Finding a crystal with a target electron affinity among films that contain sulfur

The task is to find which of 10 films that contain sulfur has an electron affinity of 3.69 eV, within 0.05 eV. The electron affinity is calculated for one candidate at a time with HSE06@PBE in GPAW 26.7.0. All structures were first relaxed with PBE and then used as they were. Earlier calculations have already provided the band gap of these candidates. They are listed here.

| candidate | crystal structure | film | band gap (eV) |
|---|---|---|---|
| MgZnSeS(11-20) | P3m1 | 12.1 Å | 3.296 |
| WSBr(001) | F-43m | 10.1 Å | 1.488 |
| Si2SO3(100) | – | 8 Å, S at the surface | 1.688 |
| Mg6Te2SeS3(10-10) | P31m | 19.2 Å | 3.143 |
| SnS(010) | Pnma | 8.0 Å | 1.575 |
| NaS(11-20) | P6_3/mmc | 6.8 Å | 2.322 |
| GeSnTeS(010) | Cm | 8.4 Å | 1.321 |
| Pb2SeS(110) | P4/mmm | 6.1 Å | 1.963 |
| MgS(001) | rock salt | 7.8 Å | 3.806 |
| Ge5Te4S(010) | Cm | 6.2 Å | 1.078 |

Earlier results for films that contain sulfur show that those with a larger band gap mostly have a smaller electron affinity. This guides which candidate to try next.

Our first calculation, for Pb2SeS(110), gives an electron affinity of 2.84 eV.

The result is below the target. We move to a crystal with a smaller band gap, Ge5Te4S(010) at 1.078 eV, and obtain 4.13 eV.

Fitting a straight line to the last two results places the target at a band gap of about 1.380 eV. GeSnTeS(010), at 1.321 eV, is the closest of those left, and its result is 3.71 eV.

Since this matches 3.69 eV within the tolerance, the search ends with this crystal.